**Finding a wanted minimum direct gap among crystals that contain zirconium**

Which of 9 crystals that contain zirconium has a minimum direct gap of 0.88 eV, to within 0.03 eV? We calculate the minimum direct gap one candidate at a time with optB86b-vdW in VASP. The crystal structures were relaxed beforehand with PBE+D3(BJ).

For guidance, the table below gives the known mean atomic mass of each candidate.

```json
[
  {"candidate": "ZrHfS4 (C2/m)", "mean atomic mass (u)": 66.3},
  {"candidate": "Zr2HfTiS8 (Amm2)", "mean atomic mass (u)": 55.4},
  {"candidate": "ZrSnSeS3 (P3m1)", "mean atomic mass (u)": 64.2},
  {"candidate": "ZrHfSe2S2 (C2/m)", "mean atomic mass (u)": 82.0},
  {"candidate": "ZrHf2S6 (R-3)", "mean atomic mass (u)": 71.2},
  {"candidate": "ZrSeS (C2/m)", "mean atomic mass (u)": 67.4},
  {"candidate": "Zr2Se3S (Cm)", "mean atomic mass (u)": 75.2},
  {"candidate": "Zr2HfS6 (C2/m)", "mean atomic mass (u)": 61.5},
  {"candidate": "ZrHf3Se2S6 (Pm)", "mean atomic mass (u)": 81.4}
]
```

Earlier work on crystals that contain zirconium shows that their minimum direct gaps mostly fall as their mean atomic masses grow, so the mean atomic mass of a candidate is a fair guide to its minimum direct gap.

For Zr2HfTiS8, the first candidate, the minimum direct gap is 1.09 eV. We need a lower value, so we choose Zr2HfS6 with its higher mean atomic mass of 61.5 u. It gives 0.87 eV. This crystal is the one we were looking for.